The aim here is to find the biaxial strain in the (100) plane at which the band gap of GeO2 (rutile) comes to 2.25 eV, within 0.02 eV. Each step is an r2SCAN+D3(BJ) calculation run in VASP. Since calculations could be done at -0.75, 0, +0.75 and +1.5 % only, the question must be answered among these values.

The search opens with a run at 0 %, which gives 2.36 eV.

The value is above the target. With only one point we cannot tell the direction, so we try +0.75 % as well, which gives 2.24 eV.

The result is therefore acceptable and no further runs are needed.